At which share of Sc replaced by Al the Young's modulus of Sc5GaN6 (C2/m) reaches 416.5 GPa, within 7.0 GPa, is determined below by a series of PET-OMAD-S calculations in UPET. The available runs are restricted to the settings 20, 60, 80 and 100 %.

The search starts at 100 %, where the result is 471.2 GPa. Because the initial run was made at the extreme setting and its value was too high, the search could continue in one direction only. At 60 % the value is 369.1 GPa.

Drawing a straight line through the two most recent results gives about 79 % for the target. The run at 80 %, the nearest available setting, gives 412.8 GPa. With this result the target of 416.5 GPa is met within the tolerance, and the search ends.